## Searching among sheets that contain titanium for a target ionisation energy

The target is an ionisation energy of 6.312 eV, within 0.070 eV, among 13 sheets that contain titanium. Calculations with PBE+D3(BJ) in VASP were done for one candidate at a time. The table below lists the band gap of each candidate, taken from earlier calculations.

\begin{tabular}{lrr}
\hline
candidate & form & band gap (eV) \\
\hline
ZrHf2TiS8 & 2 layers & 0.6 \\
TiS3 & single layer & 0.3 \\
TiNiCl6 & single layer & 1.4 \\
TiSnF8 & single layer & 3.9 \\
Hf2TiS6 & single layer & 0.6 \\
Ti2Sn3S10 & 2 layers & 0.7 \\
TiPbI3Cl3 & single layer & 1.2 \\
TiSn4S10 & single layer & 0.7 \\
Zr2TiSnN4Cl4 & single layer & 1.4 \\
ZrHfTiSe6 & single layer & 0.0 \\
Hf3TiS8 & 3 layers & 0.6 \\
ZrTi2SnS8 & 2 layers & 0.3 \\
Hf2TiSe6 & single layer & 0.0 \\
\hline
\end{tabular}

For sheets that contain titanium, earlier results suggest that a larger band gap usually goes with a higher ionisation energy. This trend helped to decide which candidate to try next.

The first candidate is TiNiCl6, and its ionisation energy comes out as 6.946 eV.

The value is above the target, so the next candidate has a smaller band gap. This is Ti2Sn3S10 (0.7 eV), which gives 6.332 eV.

This is within the tolerance, so this crystal is the one that was being looked for.